Search over strain along [100] under uniaxial stress for a chosen volume per atom of CdSe4S (Pmn2_1)

I want the strain along [100] under uniaxial stress at which CdSe4S (Pmn2_1) has a volume per atom of 31.727 Å³, to within 0.020 Å³. The runs are r2SCAN+D3(BJ) calculations in VASP 6.6.1. I can only run the calculations at -1.6, -0.8, 0, +0.8 and +1.6 %.

Run 1, at 0 %, gives 31.834 Å³. Stretching a crystal usually gives it more volume. With the current value too high, that points me to -0.8 %, and the run there gives 31.728 Å³. Close enough to 31.727 Å³. I stop the search after two runs.